The aim is to find the strain along [111] under uniaxial stress at which SrS (rock salt) has an isotopically pure lattice thermal conductivity at 300 K of 11.98 W/(m K), to within 0.10 W/(m K). Calculations use PBEsol in VASP 6.6.1. Calculations can be done at 0, +1.2, +2.4 and +3.6 % only, which sets the resolution of the answer.

We start at 0 % and obtain 12.65 W/(m K). Run one was made at the edge of the available settings. Its value was too high, which leaves settings on one side only. Setting +2.4 % comes next and gives 11.33 W/(m K). Drawing a straight line through the last two points gives about +1.2 %. The nearest setting we can use, +1.2 %, yields 12.04 W/(m K). This is within the tolerance, so the search stops here.

The runs from this report are summarised below in the order they were made.

| strain (%) | lattice thermal conductivity at 300 K, single isotopes (W/(m K)) |
|---|---|
| 0 | 12.65 |
| 2.4 | 11.33 |
| 1.2 | 12.04 |